# A search among films that contain magnesium for a prescribed surface energy

Calculations with MACE-MPA-0 in MACE 0.3.16 are used to identify which of 12 films that contain magnesium has a surface energy of 0.40 J/m², within 0.04 J/m². The candidates are treated one at a time.

The table below gives, for each candidate, the mean nearest-neighbour distance from earlier calculations.

```
candidate          crystal structure    film  mean nearest-neighbour distance (Å)
Mg2ZnSi3N6(010)                   Cm   9.2 Å                                1.777
SrMgTeSe(11-20)                  R3m   6.5 Å                                2.763
MgCu4P2(001)                P4_2/mnm   7.4 Å                                2.337
MgZnCdO3(100)                   Imm2   6.7 Å                                1.983
LaMg2Ni(001)                    Cmcm   4.1 Å                                2.726
Mg2Pb(111)              antifluorite  15.9 Å                                2.942
MgSiN2(100)                   Pna2_1  10.6 Å                                1.795
MgNiF4(100)                     Cmmm  13.2 Å                                1.984
MgZnTe2(100)                  Pmn2_1   8.9 Å                                2.678
MgO(001)                   rock salt   4.3 Å                                2.111
MgSe(110)                zinc blende  10.5 Å                                2.548
Mg3HgSe2S2(11-20)               P3m1   4.1 Å                                2.533
```

In earlier results for films that contain magnesium, the mean nearest-neighbour distance and the surface energy mostly move in opposite directions: a larger mean nearest-neighbour distance goes with a lower surface energy. This is used to select candidates.

The first crystal calculated is LaMg2Ni(001), with the result 1.00 J/m².

This is too high, so a crystal with a larger mean nearest-neighbour distance is taken next: Mg2Pb(111), whose mean nearest-neighbour distance is 2.942 Å. It gives 0.42 J/m².

Having reached the target after two runs, the search ends with this crystal.